To identify a crystal with an electron affinity of 3.461 eV (tolerance 0.040 eV) among 10 films with (11-20) faces that contain tin, candidates were calculated sequentially with r2SCAN in VASP 6.6.1.

Values of band gap for each candidate, from earlier calculations, are listed below.

| candidate | crystal structure | film | band gap (eV) |
|---|---|---|---|
| SnPbTeSe(11-20) | R3m | 6.6 Å | 0.6 |
| KSn2AsBr2(11-20) | P-6m2 | 4.2 Å | 1.5 |
| Sn2Pb3Se4S(11-20) | R3m | 4.2 Å | 1.6 |
| SiSn(11-20) | wurtzite | 6.3 Å, H-capped | 2.2 |
| GeSn2Te2Se(11-20) | P3m1 | 6.4 Å | 0.7 |
| SnPb4Te3S2(11-20) | R-3m | 4.4 Å | 1.5 |
| CdSnAs2(11-20) | R-3m | 4.0 Å | 1.5 |
| Si3GeSn2(11-20) | P3m1 | 6.1 Å, H-capped | 1.6 |
| Si3Sn(11-20) | P3m1 | 6.0 Å, H-capped | 2.3 |
| Ge3Sn(11-20) | R3m | 6.3 Å, H-capped | 1.3 |

Among films with (11-20) faces that contain tin, a larger band gap has mostly been found together with a smaller electron affinity in earlier results. This trend is used to select candidates. The search starts with Si3Sn(11-20), which gives 2.956 eV. Below target. Next is Sn2Pb3Se4S(11-20), with a smaller band gap (1.6 eV). Result: 3.243 eV. From a straight line through the two most recent results, the target lies at a band gap of about 1.1 eV. The next run is therefore Ge3Sn(11-20) (band gap 1.3 eV), giving 3.446 eV. The crystal therefore matches the target, and no further candidates are needed.